# Tuning of ScRu (CsCl type) toward a target Young's modulus by means of the share of Sc replaced by Ti

The share of Sc replaced by Ti at which the Young's modulus of ScRu (CsCl type) reaches 156.58 GPa, within 7.00 GPa, is determined from calculations with PBEsol in Quantum ESPRESSO 7.5. Only the settings 0, 25, 50, 75 and 100 % could be sampled in the runs.

The first calculation, at 100 %, gives 297.25 GPa. A value that was too high was obtained at the extreme setting used first, so that only one side of the range was left to be searched. The calculation with 75 % gave 269.75 GPa. Although the last step was in the correct direction, it was too small. A run at 50 %, further along, yields 233.54 GPa. The target has not yet been reached in the direction taken, and the search is continued at 25 %, where 198.89 GPa is obtained. The previous step went in the right direction but not far enough. The next calculation is therefore performed further on, at 0 %, and gives 154.35 GPa. Since the deviation from 156.58 GPa is within the tolerance, this setting was accepted and the search was terminated after five runs. An interpolation between the runs places the exact value of 156.58 GPa at about 1.3 %.